Which crystal, of 13 crystals of space group P4/mmm, reaches a density of 7.9 g/cm³, within 0.3 g/cm³? Candidates are calculated singly with LDA in VASP 6.6.1. Each candidate's mean atomic mass, known beforehand, is given below.

| candidate | mean atomic mass (u) |
|---|---|
| BaCaHf2O6 | 63.04 |
| Mn9Fe2Pt | 66.77 |
| CsSnI2Br | 117.06 |
| ZnPt5Si | 152.69 |
| Zn3Ni | 63.71 |
| Al3RhIr2 | 94.72 |
| La2TiGaO6 | 49.14 |
| LiZn | 36.16 |
| TiOF2 | 25.47 |
| NbCo6Mo | 67.81 |
| Nb5Co4W | 88.41 |
| NbSnPb2O6 | 72.20 |
| SrTi2PbO6 | 48.65 |

For crystals of space group P4/mmm, earlier results link a higher mean atomic mass to a higher density in most cases, which helps pick the next candidate.

Nb5Co4W comes first. Its density is 10.5 g/cm³. The result exceeds the target, so a crystal with a lower mean atomic mass follows. Zn3Ni, with 63.71 u, gives 8.6 g/cm³. By a straight line through the two latest results, the target lies near a mean atomic mass of 54.61 u. La2TiGaO6, at 49.14 u, is nearest and gives 7.1 g/cm³. Linear estimate: a mean atomic mass of about 56.91 u. Nearest remaining candidate: BaCaHf2O6, at 63.04 u. Result: 7.7 g/cm³. A match. Search finished after four runs.